Finding the shear strain between [110] and [001] that gives ZnTe (zinc blende) a wanted mean nearest-neighbour distance

Question: what shear strain between [110] and [001] gives ZnTe (zinc blende) a mean nearest-neighbour distance of 2.5953 Å, within 0.0007 Å? Runs at several settings with bond-order in LAMMPS 22 Jul 2025 answer it. The available settings are 0, +1.5, +3 and +4.5 %. Runs at other values are not possible.

Run 1 is at 0 %. It gives 2.6105 Å. First run: extreme setting, value too high. Only the settings on one side remain, so +1.5 % comes next. Result: 2.6054 Å. A straight line through the last two runs reaches the target at about +4.5 %. The nearest available setting is +4.5 %, which gives 2.5958 Å. Since this lies within the tolerance, the setting is accepted and the search ends.